Which biaxial strain in the (11-20) plane gives Rb5CuSe3 (P-62m) the wanted band gap

PBE calculations in the unnamed plane-wave code are used to find at which biaxial strain in the (11-20) plane the band gap of Rb5CuSe3 (P-62m) equals 0.264 eV, within 0.005 eV. Calculations can be carried out only at the following settings: 0, +1, +2 and +3 %.

The search starts at 0 %, which gives 0.365 eV.

With the first run at the end of the available range and its result too high, all remaining candidates lie on one side. +2 % is tried next and gives 0.300 eV.

A straight line through the last two runs reaches the target at about +3.1 %. The nearest available setting is +3 %, which gives 0.264 eV.

The search is complete, since this value is within the tolerance.

For reference, the complete set of runs is collected here in the order they were made.

```
strain (%)	band gap (eV)
0	0.365
2	0.300
3	0.264
```